### BaS (rock salt): solving for the biaxial strain in the (110) plane that yields a given band gap

At what biaxial strain in the (110) plane does BaS (rock salt) reach a band gap of 2.187 eV, to within 0.010 eV? To find out, we run vdW-DF-cx calculations in SIESTA at several settings. The settings available for a run are -2.4, -1.6, -0.8 and 0 %, and nothing in between.

To begin, we calculate at -2.4 %. The result is 2.103 eV. With the first run at the end of the range already too low, every remaining candidate lies on one side. The workflow picks -0.8 % and obtains 2.207 eV. Since the runs at -2.4 % and -0.8 % bracket the target, the next run is at -1.6 %, in between. The result is 2.157 eV. The closest result is 2.207 eV, from -0.8 %, but it is still outside the tolerance. The target 2.187 eV lies between the results for the neighbouring settings -1.6 % and -0.8 %, and a linear estimate places it at about -1.12 %.